There are 16 candidates, all crystals of three elements. The goal is a band gap of 2.892 eV, with a tolerance of 0.200 eV. Calculations use r2SCAN+D4 in VASP 6.6.1, one crystal at a time. The geometries are PBEsol-relaxed.

The table below gives the known mean atomic mass of each candidate.

| candidate | structure | mean atomic mass (u) |
|---|---|---|
| In2PN | P3m1 | 68.7 |
| CdCO3 | R-3c | 34.5 |
| GaAlAs2 | R3m | 61.6 |
| In3Cu3Ag4 | Amm2 | 96.7 |
| AlGa3O6 | Cm | 33.2 |
| In2AsN | P3m1 | 79.6 |
| AlGaO3 | R32 | 28.9 |
| MgCdO2 | P4/mmm | 42.2 |
| RbAlO2 | Fd-3m | 36.1 |
| GaIn3N4 | P3m1 | 58.8 |
| La3In4I | I4/mcm | 125.4 |
| NaLiTe2 | P6_3/mmc | 71.3 |
| Ga2SbAs | P-4m2 | 84.0 |
| In2Si2O7 | C2/m | 36.2 |
| LiTeH | Pmc2_1 | 45.2 |
| GaInSb2 | F-43m | 107.0 |

Earlier results for crystals of three elements show a trend. Those with a higher mean atomic mass mostly have a smaller band gap. This guides the choice.

First up: GaInSb2, with a calculated band gap of 0.000 eV. The value lies below the target. A candidate with a lower mean atomic mass is needed. GaIn3N4, at 58.8 u, gives 0.299 eV. This undershoots. The search turns to AlGaO3, whose mean atomic mass is lower at 28.9 u. The result is 4.825 eV. A straight line through the last two results puts the target at a mean atomic mass of about 41.7 u. Of the remaining candidates, MgCdO2 comes nearest, at 42.2 u. It gives 1.017 eV. A straight line through the last two results points to a mean atomic mass of roughly 35.7 u. Among those left, RbAlO2 is nearest with 36.1 u. Its result is 4.225 eV. The linear estimate calls for a mean atomic mass near 38.6 u. The closest remaining candidate is In2Si2O7, with 36.2 u. The result is 3.569 eV. The search ends without a match. Based on the results so far and the rule that guided the search, the wanted crystal should have a mean atomic mass between 36.2 u and 42.2 u. No untried candidate falls in that range. The closest result was that of In2Si2O7, at 3.569 eV.